Goal: find the biaxial strain in the (0001) plane at which TiPbBi2O6 (R3) has an effective hole mass of 0.77 mₑ within 0.01 mₑ, using LDA+U calculations in SIESTA. Runs are possible only at -1, 0, +1 and +2 %.

With +1 % as the starting point, the value is 0.83 mₑ. That is too high, and one run does not show which way to go, so a second run follows at 0 %. It gives 0.91 mₑ.

By a linear estimate, the target lies at about +1.7 %. Running at the nearest setting, +2 %, yields 0.76 mₑ. The target of 0.77 mₑ is met within the tolerance, and the search is complete after three runs.